Searching selenium-doped crystals for a chosen substitution energy

We searched 15 selenium-doped crystals for one with a substitution energy of 4.44 eV, within 0.20 eV, computing the substitution energy of each candidate in turn with r2SCAN in the unnamed code.

Earlier calculations provide the distance to the site's neighbours for the candidates, as summarised in the table.

\begin{tabular}{lrrr}
\hline
candidate & crystal structure & defect & mean distance to neighbours (Å) \\
\hline
Al4SbAs2P & P-42m & Se-doped, cell of 32 atoms & 2.58 \\
VAg3Te4 & P-43m & Se-doped, cell of 32 atoms & 2.55 \\
Al4SbAsP2 & R3m & Se-doped, cell of 32 atoms & 2.55 \\
W2MoN3 & P-6m2 & Se-doped, +2\% biaxial strain in the (0001) plane, cell of 24 atoms & 2.41 \\
MgGeAs2 & I-42d & Se-doped, cell of 32 atoms & 2.63 \\
Ca4In2N & I4\_1/amd & Se-doped, cell of 28 atoms & 2.77 \\
GaAlN2 & P3m1 & Se-doped, cell of 48 atoms & 2.31 \\
SiGe5N8 & Pm & Se-doped, cell of 28 atoms & 2.48 \\
BeCd3S4 & P-43m & Se-doped, cell of 32 atoms & 2.29 \\
Hf3TiTe8 & – & Se-doped, sheet, cell of 36 atoms & 2.66 \\
CaMoO4 & I4\_1/a & Se-doped, cell of 24 atoms & 2.29 \\
NbGaO4 & C2/m & Se-doped, cell of 36 atoms & 2.36 \\
AlGa2P3 & Imm2 & Se-doped, cell of 30 atoms & 2.54 \\
Ba2CuHgS4 & P4/mmm & Se-doped, cell of 32 atoms & 2.43 \\
MgZn2Cd2S5 & R3m & Se-doped, cell of 40 atoms & 2.49 \\
\hline
\end{tabular}

Earlier results for selenium-doped crystals show that those with a larger distance to the site's neighbours mostly have a lower substitution energy, which guides the choice among these candidates. Starting with Se-doped NbGaO4, we obtain 5.14 eV. This is too high, so we turned to a crystal with a larger distance to the site's neighbours: Se-doped W2MoN3, whose distance to the site's neighbours is 2.41 Å, gives 4.45 eV. This is within the tolerance, so the crystal sought has been found after two runs.